At which biaxial strain in the (110) plane does the mean nearest-neighbour distance of ZrTi3O8 (P-4m2) reach 1.956 Å, within 0.001 Å? We answer this with rev-vdW-DF2 calculations in CP2K 2026.2. Calculations exist for -3.6, -2.4, -1.2 and 0 % and for no other settings.

At -2.4 %, the first run gives 1.962 Å. The value so far is too high. Since stretching a crystal usually moves its atoms apart, the next setting is -3.6 %. It gives 1.956 Å. This is within the tolerance, so the search ends.